The question is which of 14 films that contain thallium has an ionisation energy of 4.890 eV, to within 0.050 eV. The ionisation energy is calculated for one candidate at a time with PBE in GPAW 26.7.0. The band gap of each candidate is known from earlier calculations:

```
candidate	crystal structure	film	band gap (eV)
CsTlICl(110)	P4mm	10.6 Å	2.887
TlI(001)	–	8 Å, Tl at the surface	2.999
Cs2RbTlI4(11-20)	–	11 Å, Tl at the surface	3.479
Tl3ICl2(11-20)	P-6m2	6.9 Å	2.427
TlMo3Te3(0001)	P6_3/m	9.2 Å	0.173
CsTl2Cl3(001)	–	11 Å, Tl at the surface	3.354
Tl2CdSnTe4(100)	I-42m	8.7 Å	1.077
TlBi(110)	zinc blende	5.0 Å	0.408
GaTlTeSe(100)	P4/mbm	8.5 Å	0.787
TlAgSe(010)	Pnma	9.4 Å	1.259
TlBiSe2(11-20)	R-3m	4.3 Å	1.610
KTlI2(110)	P4/mmm	12.2 Å	2.608
TlAgTe(010)	Pnma	9.9 Å	1.232
TlSbTe2(11-20)	R-3m	4.5 Å	1.193
```

Among films that contain thallium, a larger band gap has mostly gone with a higher ionisation energy in earlier results. The search uses this as a guide.

Starting with TlMo3Te3(0001): 4.452 eV.

Below target, hence a candidate with a larger band gap: TlSbTe2(11-20), with 1.193 eV, giving 4.696 eV.

Linear estimate from the last two results: a band gap of about 2.004 eV. The closest remaining candidate is TlBiSe2(11-20), at 1.610 eV, which gives 4.915 eV.

This crystal meets the target of 4.890 eV, so no further candidates need checking.